A crystal with the chosen band gap among crystals that contain scandium

Among 15 crystals that contain scandium, which one reaches a band gap of 4.5 eV, to within 0.2 eV? Candidates are calculated one by one with rSCAN in VASP 6.6.1. Before these calculations, all structures were relaxed with PBE.

The following table gives the known mean atomic mass for every candidate.

```json
[
  {"candidate": "Li2ScTaCo4", "structure": "R-3m", "mean atomic mass (u)": 59},
  {"candidate": "ScTiN2", "structure": "P4/mmm", "mean atomic mass (u)": 30},
  {"candidate": "YScO3", "structure": "P3m1", "mean atomic mass (u)": 36},
  {"candidate": "SrSc2PbO6", "structure": "R32", "mean atomic mass (u)": 48},
  {"candidate": "NaScO2", "structure": "R-3m", "mean atomic mass (u)": 25},
  {"candidate": "GdScO3", "structure": "P3m1", "mean atomic mass (u)": 50},
  {"candidate": "ScPdRu", "structure": "Imma", "mean atomic mass (u)": 84},
  {"candidate": "Li2ScTaIr4", "structure": "R-3m", "mean atomic mass (u)": 126},
  {"candidate": "Li2ScTaRh4", "structure": "R-3m", "mean atomic mass (u)": 81},
  {"candidate": "ScFeBi2O6", "structure": "R3", "mean atomic mass (u)": 61},
  {"candidate": "ScInO3", "structure": "P6_3/mmc", "mean atomic mass (u)": 42},
  {"candidate": "Sc4AlN5", "structure": "R-3m", "mean atomic mass (u)": 28},
  {"candidate": "NaScHf2O6", "structure": "I-42m", "mean atomic mass (u)": 52},
  {"candidate": "ScN", "structure": "rock salt", "mean atomic mass (u)": 29},
  {"candidate": "ScPdIr", "structure": "Imma", "mean atomic mass (u)": 115}
]
```

Among crystals that contain scandium, the mean atomic mass and the band gap have mostly moved in opposite directions in earlier results: where the mean atomic mass is higher, the band gap is usually smaller. The search uses this as a guide.

The calculation for ScFeBi2O6, the first candidate, gives 1.8 eV. The result is below the target. I turn to a crystal with a lower mean atomic mass, NaScO2 (25 u), which gives 4.5 eV. So this is the crystal that fits the target of 4.5 eV. The search ends after two runs.